The aim is the strain along [0001] under uniaxial stress that brings the density of FeCo2MoP2 (P-62m) to 7.84 g/cm³, within 0.01 g/cm³. Calculations with SevenNet-0 in SevenNet answer this. Computations were restricted to 0, +1, +2 and +3 %.

Starting at 0 %, the result is 7.89 g/cm³. Because stretching a crystal usually lowers its density, a value that is too high calls for +1 %. This gives 7.87 g/cm³.

The step was in the right direction but too short. Going further, to +3 %, gives 7.81 g/cm³. A linear estimate from the last two runs puts the target at about +2.0 %. The nearest setting available is +2 %, which gives 7.84 g/cm³. The result matches the target of 7.84 g/cm³ within tolerance, and no further runs are needed.